# Dependence of the minimum direct gap of Zr3HfO8 (Amm2) on biaxial strain in the (001) plane

The target is a minimum direct gap of 4.30 eV ± 0.01 eV for Zr3HfO8 (Amm2). The biaxial strain in the (001) plane is varied, and each setting is evaluated with PBE in GPAW 26.7.0. Runs can be carried out at -1.5, -1, -0.5 and 0 % and at no other settings.

The first run, at -0.5 %, gave 4.24 eV. The value falls short of the target, and with a single point the direction of change is unknown. A second calculation at -1.5 % gave 4.30 eV. With this result inside the tolerance, the search was concluded after two runs.